Which of 8 sheets that contain selenium has an ionisation energy of 5.04 eV, within 0.03 eV? The ionisation energy is calculated with rVV10 in Quantum ESPRESSO, one candidate at a time. Each candidate's band gap, known from earlier calculations, is shown in the table.

| candidate | form | band gap (eV) |
|---|---|---|
| GeSe | single layer | 1.22 |
| WSe2 | 3 layers | 1.10 |
| HfSe2 | single layer | 0.67 |
| PbAs2Te2Se2 | single layer | 0.60 |
| MoSe2 | 2 layers | 1.10 |
| PtGeSe2S2 | single layer | 1.10 |
| Sc2TeSe2 | 2 layers | 0.98 |
| Ge2SeS | 4 layers | 1.16 |

For sheets that contain selenium, a larger band gap has mostly gone with a lower ionisation energy in earlier results. The choice is guided by that.

1. For Sc2TeSe2, the first candidate, the ionisation energy is 5.74 eV.
2. Since the result exceeds the target, Ge2SeS follows, with a larger band gap of 1.16 eV, and yields 4.94 eV.
3. With the value too low, WSe2 is tried next for its smaller band gap of 1.10 eV. Result: 5.04 eV.

With a result matching 5.04 eV, this crystal is the one looked for. It took three runs.